Using Quantum ESPRESSO with PBE, we search for the biaxial strain in the (010) plane at which the density of AlPO4 (P2_1) equals 2.217 g/cm³ within 0.010 g/cm³. The set of available settings is limited to -3, -1.5, 0, +1.5 and +3 %.

Starting at +1.5 %, we obtain 2.027 g/cm³. Our value is too low. It is known that stretching a crystal usually lowers its density, so the search continues with 0 %. This gives 2.088 g/cm³. A linear estimate from the last two runs puts the target at about -3.2 %. The nearest setting we can use is -3 %, giving 2.211 g/cm³. The target of 2.217 g/cm³ is met within the tolerance, and the search ends here.